Targeting a given mean nearest-neighbour distance within crystals of two elements

To find a crystal with a mean nearest-neighbour distance of 3.087 Å within 0.030 Å among 9 crystals of two elements, candidates are calculated one after another with PBE in VASP. Known values of mean atomic mass for the candidates are as follows.

| candidate | structure | mean atomic mass (u) |
|---|---|---|
| Al3Cu | P4/mmm | 36.12 |
| Si3Ge | Fmm2 | 39.22 |
| ZnP3 | R-3m | 39.58 |
| Mg2Ge | antifluorite | 40.41 |
| Ni2Mo | I4/mmm | 71.11 |
| TcN | Pm-3m | 55.50 |
| YHg | CsCl type | 144.75 |
| FeCo | Cmme | 57.39 |
| GaFe3 | P6_3/mmc | 59.31 |

For crystals of two elements, earlier results link a higher mean atomic mass with a larger mean nearest-neighbour distance in most cases, which indicates where to look next. Calculation starts with ZnP3, whose mean nearest-neighbour distance comes out at 2.286 Å. Since the result falls short of the target, the next choice is YHg, whose mean atomic mass of 144.75 u is higher. It yields 3.227 Å. A value that is too high calls for a lower mean atomic mass, so GaFe3, whose mean atomic mass is 59.31 u, is calculated next, giving 2.506 Å. A value that is too low calls for a higher mean atomic mass, so Ni2Mo, whose mean atomic mass is 71.11 u, is calculated next, giving 2.526 Å. The results so far, read with the rule that directed the search, narrow the mean atomic mass of the wanted crystal to the range from 71.11 u to 144.75 u. No candidate not yet computed falls within it, so the search ends here after four runs. The best approach to the target of 3.087 Å was 3.227 Å, obtained for YHg.